### Determination of the biaxial strain in the (001) plane that sets the in-plane stress of AsTe (rock salt)

To find the biaxial strain in the (001) plane giving AsTe (rock salt) an in-plane stress of -0.93 GPa (tolerance 0.20 GPa), a series of LDA calculations was run in GPAW. Permitted settings for the runs: -1, -0.5, +0.5 and +1 %.

The search starts at -1 %, with a result of -1.81 GPa.

Given that the present value is too low and that more stretching needs more tensile stress, the appropriate next setting is +0.5 %. It gives 0.86 GPa.

The linear estimate is -0.51 %. The next run is therefore at -0.5 %, and it gives -0.89 GPa.

This meets the target of -0.93 GPa within the tolerance, and the search stops here.